Target maximum atomic spin moment search in films that contain manganese

Goal: among 10 films that contain manganese, find one with a maximum atomic spin moment of 3.26 μB within 0.02 μB. Each candidate is calculated in turn with LDA using SIESTA 5.4.2. Before the calculations, each structure was relaxed with PBE. Known values of the density of states near the Fermi level, from earlier calculations, for each candidate:

| candidate | crystal structure | film | DOS within 0.2 eV of the Fermi level (states/eV per atom) |
|---|---|---|---|
| MnPt3(111) | Cu3Au type | 9.1 Å | 1.0 |
| MnTe(10-10) | NiAs type | 14.6 Å | 0.7 |
| MnAlAu2(110) | Heusler | 9.0 Å | 0.5 |
| MnFeNi2(110) | P4/mmm | 3.7 Å | 1.0 |
| MnFe6Co(010) | – | 8 Å, Mn at the surface | 1.1 |
| MnZnPd4(010) | P2_1/m | 6.2 Å | 0.4 |
| MnNi2Sn(110) | Heusler | 6.4 Å | 0.6 |
| MnCoSi(100) | Pnma | 8.6 Å | 0.8 |
| MnZn2Cu(110) | P4/mmm | 5.8 Å | 0.6 |
| MnFe2Co3(100) | – | 8 Å, Mn at the surface | 1.0 |

Earlier results for films that contain manganese show that those with a higher density of states near the Fermi level mostly have a smaller maximum atomic spin moment. This guides the choice.

First up: MnZn2Cu(110), with a maximum atomic spin moment of 3.59 μB.

Since the result exceeds the target, MnPt3(111) follows, with a higher density of states near the Fermi level of 1.0 states/eV per atom, and yields 4.10 μB.

Against expectation, MnPt3(111) lands further from the target. Clearly density of states near the Fermi level alone does not decide, and the search continues. With the value too high, MnFe6Co(010) is tried next for its higher density of states near the Fermi level of 1.1 states/eV per atom. Result: 3.27 μB.

That matches the target of 3.26 μB, so this is the crystal the search was looking for. Total: three runs.